The pressure at which the mean nearest-neighbour distance of Hf3Si3N8 (C2) equals 1.784 Å, to within 0.001 Å, is found by calculations in VASP with r2SCAN. Admissible settings: 0, 5, 10 and 20 GPa. No intermediate values can be computed.

The first run, at 10 GPa, gives 1.778 Å. With the value too low, the next setting is chosen on the side indicated by physics: pressure usually brings the atoms closer together. This gives 5 GPa, with the result 1.785 Å. The tolerance is met, so no further run is needed. Interpolation between the runs gives about 5.71 GPa for exactly 1.784 Å.